### Setting the share of Sb replaced by P to reach a target density in GaSb (zinc blende)

We sought the share of Sb replaced by P at which the density of GaSb (zinc blende) reaches 4.103 g/cm³, within 0.070 g/cm³. The density was calculated with PET-MAD-S 1.6 in UPET 0.3.1. Only 0, 25, 50, 75 and 100 % are available as settings for the runs.

Starting at 75 %, we obtain 4.608 g/cm³. Too high. The next run, at 50 %, shows which way to go: it gives 4.986 g/cm³. Since the result moved away from the target, we tried 100 % instead. It gives 4.135 g/cm³. The search stops here, since the result matches 4.103 g/cm³ within the tolerance.

The following table gives every run, in the order in which it was carried out.

| share replaced (%) | density (g/cm³) |
|---|---|
| 75 | 4.608 |
| 50 | 4.986 |
| 100 | 4.135 |